Locating the biaxial strain in the (0001) plane at which MoTeSe (R3m) attains a target band gap

The target is a band gap of 0.52 eV ± 0.01 eV for MoTeSe (R3m). The biaxial strain in the (0001) plane is varied and each setting is evaluated with PBE+D3(BJ) in VASP 6.6.1. Calculations are available only at the following settings: -2.4, -1.2, 0, +1.2 and +2.4 %.

The first setting, 0 %, yields 0.56 eV. The value exceeds the target, and the direction of change is not yet known. A run at -1.2 % gives 0.61 eV. Taking the last two results as linear gives about +1.0 % for the target. The nearest available setting is +1.2 %, with 0.52 eV. As this is within tolerance of the target value, no further runs are needed.